The goal is a lattice parameter c of 6.229 Å for Sc3InO6 (Pm), give or take 0.006 Å. The question is what pressure gets there. We use PET-OMAD-S+D3(BJ) calculations in UPET to find out. Runs were possible at a fixed set of settings only. These were 0, 2, 4 and 8 GPa.

The first run is at 0 GPa. It gives 6.345 Å. It is known that pressure usually shortens the lattice parameters. With the value too high, the search turns to 4 GPa. The result there is 6.281 Å.

Draw a straight line through the last two points. It reaches the target near 7.2 GPa. At 8 GPa, the nearest option, the result is 6.227 Å. That is within the tolerance, and the search ends.